Task: find which of 9 crystals of three elements has a Fermi velocity of 3.63 ×10⁵ m/s, within 0.20 ×10⁵ m/s. The Fermi velocity is calculated for one candidate at a time, with r2SCAN+rVV10 in VASP. Before these calculations, the structures were relaxed with PBE.

The mean atomic mass of each candidate is already known:

| candidate | structure | mean atomic mass (u) |
|---|---|---|
| ZrTiSi2 | Pmm2 | 48.82 |
| VWN2 | P4/mmm | 65.70 |
| GaAlSb2 | Cm | 85.06 |
| ZrWN2 | P4/mmm | 75.77 |
| TaNbC2 | Pmm2 | 74.47 |
| In2SbAs | R-3m | 106.58 |
| RuWN2 | P4/mmm | 78.23 |
| TiVGe2 | Cmmm | 61.02 |
| MgRuSb2 | R3m | 92.22 |

The choice follows a trend seen in earlier results. For crystals of three elements, those with a higher mean atomic mass mostly have a higher Fermi velocity.

ZrWN2 is calculated first and gives 5.96 ×10⁵ m/s.

Too high. We choose TiVGe2, with a lower mean atomic mass of 61.02 u. It gives 3.42 ×10⁵ m/s.

Linear estimate from the last two results: mean atomic mass near 62.24 u. Closest remaining candidate: VWN2, at 65.70 u. Result: 3.78 ×10⁵ m/s.

That matches the target of 3.63 ×10⁵ m/s. This is the crystal sought.